Which of the 14 crystals that contain arsenic reaches a Young's modulus of 53 GPa, within 6 GPa? We answer this by calculating candidates one at a time with PET-MAD-S 1.6 in UPET 0.3.1. Earlier calculations already give the volume per atom for every candidate. These values are collected here.

```
candidate	structure	volume per atom (Å³)
In4SbAsP2	Cm	28.5
Al2Ga2SbAs3	C2	24.3
MgIn2SnAs4	P1	28.1
TaNbBiAs	Cm	20.0
Cd2Si2AsP3	C2	21.9
Al5Sb2As3	Cm	25.4
Al2InAsP2	Cm	22.9
Al2GaAs3	P3m1	22.9
In3As2P	Imm2	27.5
GaIn2SbAs2	P3m1	28.6
AlGa6InSb6As2	Imm2	28.2
Al3Ga3AsN5	P3m1	12.4
GaIn5As3N3	Cm	20.4
CdPbAs2	I-42d	29.9
```

A useful guide comes from earlier results for crystals that contain arsenic: where the volume per atom is larger, the Young's modulus is mostly lower.

The first candidate is Al2GaAs3, and its Young's modulus comes out as 100 GPa.

Since the value is too high, we picked In3As2P, which has a larger volume per atom of 27.5 Å³. The result is 67 GPa.

Drawing a straight line through the last two results, we expect the target at a volume per atom of roughly 29.5 Å³. CdPbAs2, with 29.9 Å³, is the nearest remaining candidate and gives 52 GPa.

With this value inside the tolerance, the search is complete and this crystal is the answer.